For VMoO5 (P4/n) we seek the biaxial strain in the (001) plane that brings its density to 3.975 g/cm³, allowing a tolerance of 0.006 g/cm³. The calculations are run with rev-vdW-DF2 in VASP. We are restricted to the settings -2.4, -1.2, 0, +1.2 and +2.4 %, since runs are possible at these and at no others.

At -1.2 % the calculation gives 4.082 g/cm³. As the current value is too high and stretching a crystal usually lowers its density, the search moves to +1.2 %. This gives 3.975 g/cm³. This meets the target of 3.975 g/cm³ within the tolerance, and the search ends after two runs.